This section seeks the thickness of a film with (110) faces that brings the ionisation energy of Rb2ICl (P4/mmm) to 5.900 eV, within 0.010 eV. The calculations are done with HSE06@PBE in GPAW. Relaxed structures were taken from a prior step with r2SCAN. Only the settings 5.8, 8.8, 11.7 and 14.6 Å were available for the runs.

First, 11.7 Å is tried, giving 5.867 eV.

The value is too low. Which way to move is not yet known from one run, so 8.8 Å is tried next and gives 5.900 eV. Here the tolerance is met, and the search stops after two runs in total.